For BeSe (zinc blende), the transverse speed of sound should come to 2.46 km/s, within 0.10 km/s, and the task is to find the share of Be replaced by Mn that does this. Calculations are made with SevenNet-l3i5 in SevenNet. For reference, the settings that can be run are 0, 25, 50, 75 and 100 %. Values in between cannot be computed directly.

Starting at 100 %, the calculation gives 1.13 km/s.

Only one direction is open now. The first run used the setting at the edge of the range and fell short, so the next run uses 50 %. Its result is 2.43 km/s.

With this result inside the tolerance, the search is complete after two runs.